Using MACE-MPA-0 in MACE, we look for the biaxial strain in the (001) plane that brings the density of TeO2 (P2_12_12_1) to 5.31 g/cm³, allowing a tolerance of 0.01 g/cm³. It should be kept in mind that the calculations were restricted to -1.5, -0.75, 0, +0.75 and +1.5 %.

At 0 %, the initial run returns 5.20 g/cm³. The current value is too low, and the physics offers a clear guide here: stretching a crystal usually lowers its density. Following this, the search turns to −0.75 %, where the value is 5.25 g/cm³. Fitting a straight line to the last two results gives an estimate of about −1.65 %. The nearest available choice is −1.5 %, where the calculation returns 5.31 g/cm³. With the result now inside the tolerance, the search ends. It required three runs in all.